### Finding the biaxial strain in the (0001) plane that gives AlGa2PN2 (P3m1) the wanted strain normal to the plane

This section asks which biaxial strain in the (0001) plane gives AlGa2PN2 (P3m1) a strain normal to the plane of 0.4 %, within 0.1 %. Each run is an r2SCAN calculation in the unnamed code. We can run calculations at -1.5, -0.75, +0.75 and +1.5 %, and at no other settings.

At -1.5 %, the starting point, the result is 0.8 %. It is well established that a crystal that is stretched in a plane usually gets thinner across it. With the current value too high, the sensible next choice is +0.75 %, and it yields -0.4 %. From a linear estimate based on the last two runs, the target lies at about -0.75 %. Running at -0.75 %, the nearest available setting, yields 0.4 %. That is within the tolerance, so the search stops here.